# Searching over the biaxial strain in the (0001) plane for a wanted band gap of Al3GaInAs5 (R3m)

We look for the biaxial strain in the (0001) plane at which Al3GaInAs5 (R3m) has a band gap of 0.156 eV. A result within 0.005 eV of this counts as a match. All runs use optB88-vdW in VASP 6.6.1. The crystal structures used here were relaxed beforehand with a different method, PBE. We cannot choose any setting we like here. The only ones we can run are -0.75, 0, +0.75 and +1.5 %.

To start, we run the calculation at 0 %. It gives 0.232 eV.

The value is above the target. With only one result, we do not yet know which direction lowers it, so we try +0.75 % next and get 0.196 eV.

If we draw a straight line through the last two results, it meets the target at roughly +1.58 %. We take the closest available setting, +1.5 %, and get 0.158 eV.

This is close enough to the target of 0.156 eV, so the search ends after three runs.